# Which pressure gives InBSb2 (R3m) the lattice parameter c we want

Here's the question. At what pressure does the lattice parameter c of InBSb2 (R3m) reach 21.33 Å, within 0.01 Å? We answer it with optB88-vdW calculations in CP2K 2026.2. The choices are 0, 1.5, 3 and 4.5 GPa. Those are the only settings we can run.

The first run is at 3 GPa, and it gives 21.38 Å. Our value is too high. Because pressure usually shortens the lattice parameters, the next step is 4.5 GPa. It gives 21.33 Å. Target met. At 4.5 GPa the result is 21.33 Å, after two runs in total.